For Co4Si3Ge (R3), we look for the pressure at which the lattice parameter a comes to 6.2732 Å, within 0.0040 Å. Each run is a calculation with PBE in VASP 6.6.1. Calculations are available only at the following settings: 0, 2.5, 5 and 7.5 GPa.

A first run at 0 GPa yields 6.3228 Å. The value so far is too high. Since pressure usually shortens the lattice parameters, the next setting should lie on the side this indicates, so we try 2.5 GPa. It gives 6.2972 Å. Taking the last two runs and joining them with a straight line, we expect the target at roughly 4.8 GPa. The closest available setting, 5 GPa, gives 6.2735 Å. That is close enough to 6.2732 Å, and the search stops after three runs.